I look for the pressure that gives MgCuPCl (Pmm2) a lattice parameter a of 3.4955 Å, within 0.0100 Å. Method: PBE, run in VASP. The available settings are 0, 1.5, 3 and 6 GPa, and nothing in between.

At 6 GPa the result is 3.2416 Å.

So far the result is too low. I know that pressure usually shortens the lattice parameters. That points to 1.5 GPa, and there I got 3.4255 Å.

The last two points, joined by a straight line, put the target near −0.2 GPa. Closest available: 0 GPa. It gives 3.4968 Å.

This is close enough to 3.4955 Å. The search ends after three runs.